Setting the mean nearest-neighbour distance of Ta5NbC6 (Pmmm) with the share of Ta replaced by Cr: a worked example

We want the mean nearest-neighbour distance of Ta5NbC6 (Pmmm) to equal 2.1095 Å, within 0.0200 Å. The setting we vary is the share of Ta replaced by Cr. Each run is a PBEsol calculation in Quantum ESPRESSO 7.5. Only the following settings can be chosen for a run: 0, 40, 60, 80 and 100 %.

Our starting point is 80 %. There the calculation gives 2.0595 Å. The value falls short of the target. To learn which way to go, we need another point. At 60 % we obtain 2.1404 Å. We are left with two neighbouring settings, 60 % and 80 %. Their results enclose the target, 2.1095 Å. Still, neither is close enough. The best we have is 60 %, which gives 2.1404 Å. A linear estimate puts the target at about 68 %.